Goal: find the biaxial strain in the (001) plane that brings the density of MnGe (P2_13) to 7.97 g/cm³ within 0.02 g/cm³, using MACE-MPA-0 calculations in MACE. My runs are limited to -1.5, -0.75, 0, +0.75 and +1.5 %.

My first setting was 0 %, which gives 7.88 g/cm³. It is known that stretching a crystal usually lowers its density. The value I have is too low, so I stepped to -1.5 % on the appropriate side and obtained 8.05 g/cm³.

From the last two runs, a linear estimate points to about -0.79 %, so I chose -0.75 % as the nearest available setting. It gives 7.96 g/cm³. That is within tolerance, so I stopped there.